Here the search runs over 12 crystals of space group Imm2. The aim is a band gap of 0.61 eV, within 0.07 eV, and each candidate is calculated separately with PBE in GPAW with local orbitals. The geometry of each crystal comes from an earlier relaxation with r2SCAN, which is a different method from the one used here.

For every candidate the mean atomic mass is already known, and the table below lists it.

```
candidate   mean atomic mass (u)
AlIn2SbAs2                    88
Ga3Sb2As                      88
AlIn4Sb5                     110
MgZn2Se3                      65
Si2Ge3Sn                      65
Mg4ZnSe2S3                    42
SnPb2Te2Se                   145
Si7Ge3                        41
GaIn4Sb5                     114
GaB2As3                       53
ZnCd4Se2S3                    77
SiGe3                         61
```

Within crystals of space group Imm2, earlier results show a higher mean atomic mass mostly paired with a smaller band gap, and this is what guides the choice here.

For Si2Ge3Sn, the first candidate, the calculation gives a band gap of 0.35 eV. To bring the value up, we move to a lower mean atomic mass and take GaB2As3, at 53 u. The calculation gives 0.60 eV. With this, the crystal that matches the target of 0.61 eV has been found.